Goal of this workflow: a maximum zone-centre phonon frequency without LO shift of 574.81 cm⁻¹ (within 1.00 cm⁻¹) for PbF4 (I4/mmm), reached by adjusting the pressure. Each run is a PBE+D3(BJ) calculation in VASP. Calculations are possible at 0, 2, 4 and 8 GPa, and at no other settings.

The first run, at 8 GPa, gives 596.84 cm⁻¹. With the first run at the end of the range already too high, every remaining candidate lies on one side. The workflow picks 2 GPa and obtains 574.84 cm⁻¹. This meets the target within the tolerance. The search took two runs in total.